Dependence of the volume per atom of HfTiVN3 (I4mm) on the biaxial strain in the (001) plane

This section determines the biaxial strain in the (001) plane that brings the volume per atom of HfTiVN3 (I4mm) to 10.281 Å³, to within 0.030 Å³, using PBEsol as implemented in the unnamed code. Calculations are available only at the settings -1.2, 0, +1.2 and +2.4 %.

At -1.2 %, the first calculation yields 9.732 Å³. At this stage the value was too low. It is known that stretching a crystal usually gives it more volume. The search therefore turned to 0 %, and the result was 9.911 Å³. The last two results, joined by a straight line, point to about +2.5 %. Since the nearest available setting is +2.4 %, the next run is made there. It gives 10.281 Å³. This meets the target of 10.281 Å³ within the tolerance, and the search concludes after three runs.